The question here is which share of Pb replaced by Na gives PbSe (rock salt) a distance to the site's neighbours of 3.043 Å, within 0.002 Å, and we settled it with PBEsol calculations in the unnamed plane-wave code. The available runs are restricted to 0, 3.7, 6.25 and 12.5 %, and intermediate settings were not computed.

Starting at 0 %, we obtain 3.051 Å. With the first run at an extreme setting giving too high a value, there was only one way to go, and 3.7 % was run next, giving 3.044 Å. The target, 3.043 Å, is thus reached within the tolerance after two runs, and the search ends.